Which of 10 crystals of space group C2 has a band gap of 3.0 eV, within 0.2 eV? We calculated the band gap with PBE in Quantum ESPRESSO 7.5, one candidate at a time.

For each candidate, the mean nearest-neighbour distance is already available from earlier calculations and is given in the table below.

<table>
<tr><th>candidate</th><th>mean nearest-neighbour distance (Å)</th></tr>
<tr><td>In3Cu7</td><td>2.65</td></tr>
<tr><td>VGaCu4Se8</td><td>2.35</td></tr>
<tr><td>Li2AlInW4O16</td><td>1.88</td></tr>
<tr><td>TiVSi3Ge</td><td>2.53</td></tr>
<tr><td>Hf3GeO8</td><td>1.86</td></tr>
<tr><td>YScSi2O7</td><td>1.74</td></tr>
<tr><td>Cs2BiPO4</td><td>2.15</td></tr>
<tr><td>Zr6Hf2C3N5</td><td>2.29</td></tr>
<tr><td>Li8V2SbAsO12</td><td>2.00</td></tr>
<tr><td>NaLiTaNbO6</td><td>2.00</td></tr>
</table>

Earlier results establish a tendency within crystals of space group C2: those with a larger mean nearest-neighbour distance mostly have a smaller band gap. The candidates were chosen with this in mind.

The first candidate, Zr6Hf2C3N5, gives a band gap of 0.0 eV. The value lies below the target. The next candidate, Hf3GeO8, has a smaller mean nearest-neighbour distance of 1.86 Å and gives 4.5 eV. Since the result is too high, Li8V2SbAsO12, whose mean nearest-neighbour distance is larger at 2.00 Å, was calculated next, giving 0.0 eV. A straight line through the two most recent results meets the target at a mean nearest-neighbour distance near 1.91 Å. The nearest remaining candidate, Li2AlInW4O16 with 1.88 Å, gives 3.0 eV. This crystal thus satisfies the target of 3.0 eV within the tolerance and is the one sought.